Here we go through 11 crystals of three elements, calculating the density of one at a time with PBE in GPAW 26.7.0, until one reaches 3.258 g/cm³ within 0.400 g/cm³. The known mean atomic mass of each candidate is given in the following table.

| candidate | structure | mean atomic mass (u) |
|---|---|---|
| YCo2Si2 | I4/mmm | 52.59 |
| AlGa2Sb3 | Cm | 88.62 |
| TaWB2 | R-3m | 96.60 |
| MgTiO3 | P4mm | 24.03 |
| Ga3AlAs4 | Pm | 66.98 |
| MgCd3S4 | Amm2 | 61.22 |
| MnFe3Pt4 | I4/mmm | 125.35 |
| AlIn2N3 | P3m1 | 49.77 |
| GaAl3N4 | P-43m | 25.84 |
| Zn3BeTe4 | Amm2 | 89.44 |
| LuOs3B2 | P6/mmm | 127.88 |

Earlier results for crystals of three elements show that those with a higher mean atomic mass mostly have a higher density. This guides the choice of candidates.

For YCo2Si2, the first candidate, the density is 5.932 g/cm³.

The result is above the target. Next is GaAl3N4, with a lower mean atomic mass of 25.84 u, which gives 3.872 g/cm³.

We need a lower value, so we choose MgTiO3 with its lower mean atomic mass of 24.03 u. It gives 3.083 g/cm³.

This crystal meets the target of 3.258 g/cm³, so the search stops after three runs.